**Selecting among crystals that contain germanium by density**

Which of 14 crystals that contain germanium has a density of 3.19 g/cm³, within 0.20 g/cm³? The density is calculated with PBE in VASP 6.6.1, one candidate at a time.

The following table gives the known mean atomic mass for every candidate.

| candidate | structure | mean atomic mass (u) |
|---|---|---|
| CrGeTe2 | Pnnm | 94.96 |
| Mn2Cu4SiGeS8 | Pm | 45.08 |
| Si2Ge5Sn | Cm | 67.25 |
| Co2Pt2Si3Ge | Pm | 83.11 |
| ZrGeS3O | Amm2 | 46.01 |
| In2AgGe2 | I4_1/amd | 96.55 |
| Zr4Ni7Ge6 | Im-3m | 71.27 |
| NiIrGe | Amm2 | 107.85 |
| Ti3Pt3SiGe2 | C222 | 100.24 |
| Si2Ge | Cm | 42.93 |
| Cu2GeBiP | P4mm | 87.94 |
| ZrZn4SiGeSnN8 | P1 | 42.76 |
| Ge2SnPb3C2 | P3m1 | 113.70 |
| Hf2V2SiGe | P4mm | 93.26 |

Guide for the search: in earlier results for crystals that contain germanium, a higher mean atomic mass mostly came with a higher density.

Starting with Hf2V2SiGe, the density comes out as 9.49 g/cm³. Above the target: the next choice is Si2Ge, with a lower mean atomic mass of 42.93 u, giving 3.33 g/cm³. This crystal is the one sought, and the search ends.